The question here is at which pressure the maximum atomic spin moment of Fe2BiP (P-6m2) comes to 1.12 μB, to within 0.02 μB. Calculations with PBEsol in VASP 6.6.1 are used to find it. All structures had first been relaxed with PBE, and the calculations were then done on those structures. The settings open to us are limited to 0, 2.5, 5 and 7.5 GPa, so only these can be considered.

A first run at 0 GPa gives a value of 1.16 μB. Too high at the first, end-of-range setting. That leaves settings on one side only. The next, 5 GPa, gives 1.02 μB. A linear estimate from the last two runs points to about 1.4 GPa. The nearest setting we can use is 2.5 GPa, and it gives 1.07 μB. At this point the search stops. The results for 0 GPa and 2.5 GPa, two adjacent settings, enclose the target of 1.12 μB, but neither is within the tolerance, and no setting lies between them. Of the two, 0 GPa comes closest with 1.16 μB. Interpolating linearly, one would expect the target near 1.1 GPa.